Which of 11 mercury-doped crystals has a change in volume per atom of 1.359 %, within 0.100 %? The change in volume per atom is calculated with PET-OMat-S in UPET 0.3.1, one candidate at a time.

The distance to the site's neighbours of each candidate, taken from earlier calculations, is listed below.

| candidate | crystal structure | defect | mean distance to neighbours (Å) |
|---|---|---|---|
| YScInN3 | Imm2 | Hg-doped, −1% biaxial strain in the (100) plane, cell of 30 atoms | 2.492 |
| BPO4 | I-4 | Hg-doped, cell of 48 atoms | 2.163 |
| Al3Sb2P | Imm2 | Hg-doped, cell of 30 atoms | 2.723 |
| TiNbAlC | P-6m2 | Hg-doped, cell of 32 atoms | 3.020 |
| NbAlO4 | Pbcn | Hg-doped, cell of 48 atoms | 2.245 |
| ZnSiP2 | I-42d | Hg-doped, cell of 40 atoms | 2.528 |
| Al2PN | P3m1 | Hg-doped, −0.5% biaxial strain in the (0001) plane, cell of 36 atoms | 2.454 |
| InAlSb2 | R3m | Hg-doped, cell of 28 atoms | 2.807 |
| Al2GaN3 | Cm | Hg-doped, cell of 36 atoms | 2.229 |
| Sc2InN3 | P-3m1 | Hg-doped, +3% biaxial strain in the (0001) plane, cell of 24 atoms | 2.444 |
| Ga2S3 | Cc | Hg-doped, cell of 40 atoms | 2.571 |

Earlier results for mercury-doped crystals show that those with a larger distance to the site's neighbours mostly have a smaller change in volume per atom. This trend, which holds for mercury-doped crystals, was used to guide the choice.

Hg-doped Ga2S3 is calculated first: 1.227 %. This is too low, so a crystal with a smaller distance to the site's neighbours is taken next: Hg-doped ZnSiP2, with 2.528 Å. It gives 1.194 %. Departure from the rule of thumb at Hg-doped ZnSiP2: the result moved away from the target. More than the distance to the site's neighbours is involved. The search is continued. To raise the value, Hg-doped Al2PN is calculated (distance to the site's neighbours 2.454 Å, smaller): 1.339 %. This crystal is the one sought, and the search ends here.